# Searching among crystals that contain antimony for a given mean nearest-neighbour distance

The task is to find, among 14 crystals that contain antimony, one whose mean nearest-neighbour distance is 2.4563 Å within 0.0300 Å. Candidates are calculated one by one with r2SCAN+D3(BJ), using the unnamed plane-wave code.

Each candidate's mean atomic mass is known beforehand and appears in the table below.

```
candidate	mean atomic mass (u)
Ga5SbTe7Se2 (P3m1)	101.4
Sr3LiSbO6 (R-3c)	44.3
AlGa2SbAs2 (P3m1)	73.0
Sb2As2Te3S3 (C2/m)	87.2
Sb2Se2S (R-3m)	86.7
SbAsS3 (C2/m)	58.6
Ga2InSb3 (I-4m2)	103.3
Bi3SbTe2Se4 (Cm)	132.0
Sb2H2C9S2Cl2 (P-1)	28.7
Ca2TaSbO6 (I4/m)	47.9
Sb4Se3S3 (P2/m)	82.0
BiSb2AsS6 (Cm)	72.0
BiSbS3 (C2/m)	85.4
GaInSbAs (Cm)	95.3
```

Within crystals that contain antimony, earlier results show the mean nearest-neighbour distance mostly rising as the mean atomic mass does, so that a higher mean atomic mass points to a larger mean nearest-neighbour distance. This guides the selection.

The first candidate is Sb4Se3S3, whose mean nearest-neighbour distance comes out at 2.7165 Å. The result lies above the target. The next candidate therefore has a lower mean atomic mass, namely SbAsS3 at 58.6 u, and gives 2.3678 Å. The linear estimate from the last two results is a mean atomic mass of about 64.5 u. Closest to this among those left is BiSb2AsS6 at 72.0 u, giving 2.4549 Å. The crystal sought is therefore this one, found within the tolerance of the target after three runs.